The task: among 11 crystals of space group Pm that contain carbon, find one with a shear modulus of 108.20 GPa, within 4.00 GPa. Each candidate is calculated in turn with PET-MAD-S 1.6 in UPET.

Each candidate has a known formation energy. These values come from earlier calculations and are listed below.

| candidate | formation energy (eV/atom) |
|---|---|
| Hf2TaCN2 | -1.4910 |
| Si8GeC7 | 0.3939 |
| Si3CN4 | -0.4925 |
| Ge5C3 | 0.5688 |
| Si5Ge5SnC | 0.2193 |
| Si5SnC6 | -0.0813 |
| Si4Ge2SnC | 0.2833 |
| WSiC2 | 0.2353 |
| GaIn3Tl4C6 | 1.1763 |
| Si7SnC8 | -0.1347 |
| Si4GeSnPbC5 | 0.3653 |

A rule from earlier results applies to crystals of space group Pm that contain carbon. Those with a higher formation energy mostly have a lower shear modulus. So the formation energy guides the choice.

1. First up: Si7SnC8, with a shear modulus of 160.00 GPa.
2. Too high. We move to a higher formation energy and pick Ge5C3 (0.5688 eV/atom). The result is 89.24 GPa.
3. Next comes a linear estimate: a formation energy of about 0.3803 eV/atom. That points to Si8GeC7, whose formation energy is 0.3939 eV/atom. It gives 110.86 GPa.

The result matches 108.20 GPa within the tolerance. The search among the crystals stops here.